At which pressure does the lattice parameter c of FeNiB (Ima2) come to 4.93 Å, within 0.01 Å? I tried to answer this with PBEsol calculations in GPAW. I could only run the calculations at 0, 4, 8 and 16 GPa, so the answer has to come from those settings.

I began with 0 GPa, which gives 4.97 Å. So far the value was too high. It is well established that pressure usually shortens the lattice parameters, so the next setting to try was 8 GPa, and it gave 4.93 Å. That result lies within the tolerance, so two runs were all it took.